Selection by electron affinity among films with (11-20) faces

Among 11 films with (11-20) faces, one with an electron affinity of 3.94 eV, within 0.05 eV, is sought. The electron affinity is calculated for one candidate at a time at the LDA level with SIESTA.

For each candidate, the band gap obtained in earlier calculations is summarised in the table below.

```
candidate        crystal structure   film  band gap (eV)
InSb(11-20)               wurtzite  9.2 Å          1.068
MgCdTe2(11-20)                P3m1  6.9 Å          2.292
In2SiS(11-20)                  R3m  6.4 Å          0.282
MgZn3O4(11-20)                P3m1  8.0 Å          1.931
AlGaAsN(11-20)                P3m1  3.5 Å          2.134
LiBiO3(11-20)                 R-3c  5.4 Å          0.304
InAs(11-20)               wurtzite  6.4 Å          1.005
AlGaPN(11-20)                 P3m1  8.6 Å          1.246
Hg2AsI(11-20)                  R3m  8.9 Å          1.141
MgPbTeSe(11-20)                R3m  6.4 Å          0.444
In2CO(11-20)                 P-6m2  3.9 Å          0.200
```

Among films with (11-20) faces, a smaller electron affinity has mostly been found together with a larger band gap in earlier work. The selection is guided accordingly.

The search begins with LiBiO3(11-20), for which an electron affinity of 6.76 eV is calculated. A larger band gap is sought next because the value is too high, and AlGaAsN(11-20), with a band gap of 2.134 eV, gives 3.34 eV. Taking a straight line through the preceding two results, a band gap near 1.813 eV is predicted. Among the remaining crystals, MgZn3O4(11-20) (1.931 eV) is nearest and yields 3.93 eV. This result is within the tolerance, so this crystal was identified as the one sought.